Here are 10 films that contain boron. We want one whose electron affinity comes to 2.578 eV, within 0.050 eV. Candidates are calculated one after another with PBE in Quantum ESPRESSO. For each candidate, the band gap comes from earlier calculations. They are listed below.

| candidate | crystal structure | film | band gap (eV) |
|---|---|---|---|
| Ga3B2SbAs4(11-20) | R3m | 7.7 Å | 0.850 |
| B2SbAs(11-20) | R3m | 3.6 Å | 1.080 |
| BAs(110) | zinc blende | 20.4 Å | 0.329 |
| B4AsPN2(11-20) | R3m | 5.9 Å | 0.851 |
| In2B2SbP3(11-20) | – | 7 Å, Sb at the surface | 0.364 |
| In2B2P3N(11-20) | – | 7 Å, N at the surface | 0.806 |
| AlB2SbP2(11-20) | P3m1 | 3.6 Å | 1.266 |
| AlB3N4(11-20) | P3m1 | 5.4 Å | 2.460 |
| B2AsN(010) | Cm | 8.4 Å | 0.852 |
| AlBN2(11-20) | – | 9 Å, N at the surface | 2.479 |

The choice of candidates draws on a trend seen in films that contain boron. There, a larger band gap mostly goes with a smaller electron affinity.

1. Starting with In2B2P3N(11-20), we get 3.799 eV.
2. This is above the target. A candidate with a larger band gap should help, and AlB3N4(11-20) has one, at 2.460 eV. Its result is 3.012 eV.
3. The result is too high. The next pick is AlBN2(11-20), with a larger band gap of 2.479 eV. It returns 2.566 eV.

The result falls within the tolerance. This is the crystal the search set out to find.